**Search over share of Ca replaced by Sr for a target Young's modulus of Ca2ZnN2 (I4/mmm)**

This search looked for the share of Ca replaced by Sr that brought the Young's modulus of Ca2ZnN2 (I4/mmm) to 103.2 GPa, within 1.0 GPa, using PBEsol calculations in VASP. No runs were possible at settings other than 0, 25, 50, 75 and 100 %.

A first run was made at 0 %, giving 121.4 GPa. Starting from an extreme setting gave a value that was too high. With every remaining setting on one side, 50 % was tried next, and the result was 103.7 GPa. That value was close enough to 103.2 GPa, and the search stopped there, having taken two runs.